At which strain along [001] under uniaxial stress does the mean nearest-neighbour distance of Ba4As3 (I-43d) reach 3.20 Å, within 0.01 Å? Calculations with PBEsol in GPAW answer this. Each run must use one of the following settings: -4.5, -3, -1.5 and 0 %.

A first run at -1.5 % yields 3.25 Å. It is known that stretching a crystal usually moves its atoms apart. As the value so far is too high, -3 % is chosen next and yields 3.22 Å. From a straight line through the last two results, the target lies near -4.0 %. At -4.5 %, the closest available setting, the result is 3.19 Å. The result lies within the tolerance of the target, and the search stops after three runs.